Which of 12 crystals that contain yttrium has a volume per atom of 17.54 Å³, within 0.50 Å³? To answer this, we run PBE calculations in VASP, one candidate at a time.

The table below lists the known mean atomic mass of each candidate.

| candidate | structure | mean atomic mass (u) |
|---|---|---|
| YHf3 | Cu3Au type | 156.1 |
| Lu2YF3 | P-4m2 | 82.6 |
| YAl2N3 | R-3m | 30.8 |
| YSb | CsCl type | 105.3 |
| Y5ZnTl2Sn | P4/mmm | 115.3 |
| Li2Y | cubic Laves | 34.3 |
| YBe | rock salt | 49.0 |
| YZr2 | P4_2/nmc | 90.5 |
| CaYS6 | Pm-3m | 40.2 |
| YRh3B | Pm-3m | 81.7 |
| Y3W | Cu3Au type | 112.6 |
| Y2MgC2 | P4/mmm | 45.2 |

Among crystals that contain yttrium, a higher mean atomic mass mostly goes with a larger volume per atom, according to earlier results. This guides which candidate I pick next.

Our first calculation treats YHf3 and gives a volume per atom of 24.19 Å³. To bring the result down, we look for a crystal with a lower mean atomic mass. YSb, at 105.3 u, gives 27.55 Å³. The result for YSb moves away from the target, against the rule of thumb, so the mean atomic mass is not all that counts. We continue the search. Because the result is too high, we move to a lower mean atomic mass and choose YAl2N3 (30.8 u). Its result is 17.42 Å³. This matches 17.54 Å³ within the tolerance, so the search ends here after three runs.